The question here is which of 11 antimony-doped crystals that contain silicon has a substitution energy of 0.882 eV, within 0.100 eV. We calculate the substitution energy for one candidate at a time, using r2SCAN in the unnamed plane-wave code. The candidates and their change in volume per atom, as known from earlier calculations, are these:

| candidate | crystal structure | defect | change in volume (%) |
|---|---|---|---|
| Si3GeSn2N8 | Pm | Sb-doped, cell of 28 atoms | 0.089 |
| MnCo2Si | Heusler | Sb-doped, cell of 32 atoms | 2.773 |
| Si7SnC8 | F-43m | Sb-doped, cell of 32 atoms | 2.528 |
| SiGe6Sn | P3m1 | Sb-doped, cell of 32 atoms | 0.454 |
| TiTaSi4 | Amm2 | Sb-doped, cell of 30 atoms | 3.013 |
| MnSiN2 | Pna2_1 | Sb-doped, cell of 32 atoms | 3.754 |
| Si2GeC | P3m1 | Sb-doped, cell of 36 atoms | 1.875 |
| Co2NiSi6 | P-3m1 | Sb-doped, cell of 36 atoms | 2.321 |
| Y5Si3 | P6_3/mcm | Sb-doped, cell of 32 atoms | 0.949 |
| SiSn | Cm | Sb-doped, cell of 32 atoms | 0.125 |
| Ti5Si3 | P6_3/mcm | Sb-doped, cell of 48 atoms | 1.250 |

To choose among the candidates, we relied on a trend seen in earlier results for antimony-doped crystals that contain silicon: a larger change in volume per atom mostly comes with a higher substitution energy.

1. Our first candidate, Sb-doped MnCo2Si, gives a substitution energy of 1.754 eV.
2. Since the value is too high, the next choice is Sb-doped Co2NiSi6, with a smaller change in volume per atom of 2.321 %. Its result is 1.868 eV.
3. Here the result for Sb-doped Co2NiSi6 went against the trend in change in volume per atom, moving away from the target. We take this into account and continue. To bring the value down, we take Sb-doped Si2GeC, which has a smaller change in volume per atom (1.875 %). This gives 1.853 eV.
4. Too high, so we move to a smaller change in volume per atom. The candidate Sb-doped Ti5Si3 has 1.250 % and gives 0.895 eV.

Since this crystal meets the target, we stop here.